We sought the share of Ni replaced by Pt at which the entropy at 298 K of NiSi2 (fluorite) reached 25.76 J/(K·mol of atoms) to within 0.30 J/(K·mol of atoms), using r2SCAN calculations in VASP 6.6.1. The available runs covered 0, 25, 75 and 100 % and no other settings.

A first run at 25 % gave 22.74 J/(K·mol of atoms). Too low, with no direction known from one run: the next run was at 0 % and gave 20.89 J/(K·mol of atoms). A linear estimate from the last two runs put the target near 66 %, so we ran at 75 %, the closest setting available. It gave 25.91 J/(K·mol of atoms). It was within the tolerance, so the search stopped there.